Using PBE+D3(BJ) in Quantum ESPRESSO, we search for the pressure that gives AlB3N4 (Pmm2) a band gap of 1.87 eV, within 0.02 eV. Calculations were possible only at 0, 1, 2, 3 and 4 GPa.

Starting with 0 GPa, we get 2.30 eV. Because the starting setting was already at the edge of the range, a result that is too high leaves the search with only one direction to move in. Trying 2 GPa next gives 2.04 eV.

A straight line through the last two runs reaches the target at about 3.3 GPa. The nearest available setting is 3 GPa, which gives 1.94 eV. The straight line through the last two points meets the target at roughly 3.7 GPa. At 4 GPa, the closest available setting, the result is 1.86 eV. That is close enough to the target of 1.87 eV, and the search stops after four runs.